This section asks what share of Al replaced by In brings the Young's modulus of AlP (zinc blende) to 86.2 GPa. A tolerance of 2.0 GPa applies, and the calculations use PET-OMat-S in UPET. Calculations are available only at 0, 25, 50, 75 and 100 %.

A first run at 50 % gives 96.2 GPa.

The result lies above the target. A single run gives no direction, so the next run is at 25 %. This yields 105.9 GPa.

Drawing a straight line through the two latest points places the target near 76 %. The run is made at 75 %, the nearest available setting, and gives 87.2 GPa.

This lies within the tolerance of the target, and the search ends.